PBEsol calculations in VASP 6.6.1 are used to find the pressure that gives BaZnF4 (R-3m) a minimum direct gap of 5.2 eV. A result within 0.1 eV counts as a match. The choice of setting is limited to 0, 5, 10 and 15 GPa.

At 0 GPa, the first result is 4.3 eV. An extreme setting was tried first. The value it gave was too low. Only one direction is left open. With 10 GPa, the value is 4.9 eV.

A linear estimate from the last two runs puts the target near 15.0 GPa. The run is made at 15 GPa, the closest available setting. The result is 5.2 eV. This lies close enough to the target of 5.2 eV. The search stops after three runs.